This section finds, by r2SCAN calculations in VASP 6.6.1, the share of As replaced by Sb at which the lattice parameter a of BaPd2As2 (P4/mmm) comes within 0.0020 Å of 4.4230 Å. Calculations are available only at 0, 8.33, 12.5 and 25 %.

The first run, at 12.5 %, gives 4.3952 Å. This is too low. The direction of the dependence is not yet known, so a second run is made at 0 %. It gives 4.3751 Å. A straight line through the last two results puts the target near 29.8 %. At 25 %, the nearest setting available, the value is 4.4240 Å. This is within the tolerance of the target, and the search ends.